## Selection from films that contain tantalum by surface energy

Using PBE in VASP, we calculate the surface energy of 14 films that contain tantalum in sequence until one reaches 0.5 J/m² within 0.1 J/m².

The table lists the mean nearest-neighbour distance for every candidate, taken from previous calculations.

```
candidate       crystal structure    film  mean nearest-neighbour distance (Å)
TaAl3(100)                 I4/mmm   9.7 Å                                 2.72
TaW(100)                     P2/m   3.8 Å                                 2.54
TaMoN2(10-10)               P-3m1   5.0 Å                                 2.12
TaAl(11-20)               WC type   4.4 Å                                 2.72
TaPd3(100)                 I4/mmm   7.9 Å                                 2.66
Ba2YTaO6(110)               Fm-3m   9.0 Å                                 2.16
TaNO(001)                  P2_1/c  10.3 Å                                 1.98
TaMo(100)                    Cmmm   4.9 Å                                 2.65
TaCoSb(110)          half-Heusler   6.3 Å                                 2.52
TiTa3NbC5(010)               Imm2   4.4 Å                                 2.14
Ta2Ni(101)                 I4/mcm   5.7 Å                                 2.54
Ta2NbC3(001)               I4/mmm  20.2 Å                                 2.20
YTaO4(010)                   P2/c   5.5 Å                                 1.95
Ta2AsP(010)                  Imm2   6.8 Å                                 2.52
```

The choice of the next candidate follows a trend seen in earlier results for films that contain tantalum: a larger mean nearest-neighbour distance mostly accompanies a higher surface energy.

We start with Ta2AsP(010), which gives 2.4 J/m².

Since the value lies above the target, we choose YTaO4(010), a crystal with a smaller mean nearest-neighbour distance (1.95 Å). It returns 0.5 J/m².

With the target of 0.5 J/m² met, this crystal is the one sought, found after two runs.